Sought: a crystal, out of 10 tantalum-doped crystals, whose substitution energy is within 0.100 eV of 3.430 eV. Method: PBE. Program: VASP 6.6.1. One candidate per run.

The change in volume per atom of each candidate, known from earlier calculations, is listed below.

```
candidate   crystal structure                      defect  change in volume (%)
MoP2                 P6_3/mmc  Ta-doped, cell of 24 atoms                   0.8
Ba2MgWO6                Fm-3m  Ta-doped, cell of 40 atoms                   0.8
TiNb3Mo2C3               P3m1  Ta-doped, cell of 36 atoms                   0.3
Zr3HfCN3                  R3m  Ta-doped, cell of 32 atoms                  -0.9
ZrSiC2                   P3m1  Ta-doped, cell of 32 atoms                  -0.9
V2CN                   P4/mmm  Ta-doped, cell of 32 atoms                   2.0
ZrHf3O8                 P-4m2  Ta-doped, cell of 48 atoms                  -0.3
ScN                 rock salt  Ta-doped, cell of 32 atoms                  -1.0
WMoO6                    Amm2  Ta-doped, cell of 32 atoms                   0.1
Zr2SiGeO8                 I-4  Ta-doped, cell of 24 atoms                  -1.3
```

Earlier results for tantalum-doped crystals show that those with a larger change in volume per atom mostly have a lower substitution energy. This guides the choice of candidates.

Ta-doped TiNb3Mo2C3 is taken first. Result: -0.002 eV. This is too low, so a crystal with a smaller change in volume per atom is next: Ta-doped Zr2SiGeO8, with a change in volume per atom of -1.3 %. It gives 3.432 eV. This crystal satisfies the tolerance for the target value 3.430 eV, which ends the search after two runs.